The question is which of 14 crystals that contain arsenic has a maximum atomic spin moment within 0.2 μB of 1.7 μB. Calculations with PBE+U in VASP are made for one candidate after another.

Earlier calculations give the volume per atom of every candidate. These values are collected in the table below.

| candidate | structure | volume per atom (Å³) |
|---|---|---|
| Gd2NiAsP | P6_3/mmc | 20.79 |
| CsNiAsO4 | Pna2_1 | 18.40 |
| Eu2Fe4AsP3 | Amm2 | 16.47 |
| V2CuAs2O10 | P2_1/c | 12.70 |
| Fe2BiAsO6 | Cmc2_1 | 13.93 |
| VCd2AsO6 | Cmc2_1 | 13.44 |
| RbFeAs3O9 | P-6c2 | 16.68 |
| Gd3AsO7 | C222_1 | 13.33 |
| NaCoAsO4 | R-3 | 14.20 |
| Sr3Eu2Sn2As6 | Pbam | 29.44 |
| La2GdCd2As6 | C2/m | 24.49 |
| Gd3Pd20As6 | Fm-3m | 17.18 |
| NaMnAsO4 | Pnma | 13.38 |
| GdRh2As2 | P4/nmm | 18.15 |

Within crystals that contain arsenic, earlier results show a trend. Those whose volume per atom is larger mostly have a maximum atomic spin moment that is larger. This trend guides which candidate is taken next.

1. RbFeAs3O9 is calculated first. The result is 3.8 μB.
2. Since the result lies above the target, a crystal with a smaller volume per atom is taken next: V2CuAs2O10, at 12.70 Å³, which gives 1.1 μB.
3. A straight line through the last two results puts the target at a volume per atom of about 13.58 Å³. Of the crystals left, VCd2AsO6 comes nearest (13.44 Å³) and gives 1.9 μB.

The result meets the target of 1.7 μB within the tolerance. This crystal is the one sought, and the search ends after three runs.